Which of these 9 crystals that contain boron has a Young's modulus of 387.17 GPa, within 10.00 GPa? We calculate the Young's modulus one candidate at a time, using PET-OMAD-S in UPET. Earlier calculations give the mean nearest-neighbour distance of each candidate:

```
candidate	structure	mean nearest-neighbour distance (Å)
B4P3N	P-43m	1.7807
ScBN2	P4/mmm	2.0876
WB2	P6/mmm	1.9605
GaBSbAs	Immm	2.5253
KBC7	Amm2	1.6065
AlB3N4	P-43m	1.6370
B2SbP	P-4m2	2.0601
In2BP3	P3m1	2.2576
Ta2AlB6	R-3m	1.9558
```

For crystals that contain boron, earlier results show a trend: those with a larger mean nearest-neighbour distance mostly have a lower Young's modulus. The search uses this.

We start with AlB3N4. Result: 547.33 GPa.

The result is above target. We move to a larger mean nearest-neighbour distance and pick Ta2AlB6 (1.9558 Å). Result: 396.72 GPa.

This crystal fits the target 387.17 GPa. The search ends here, after two runs.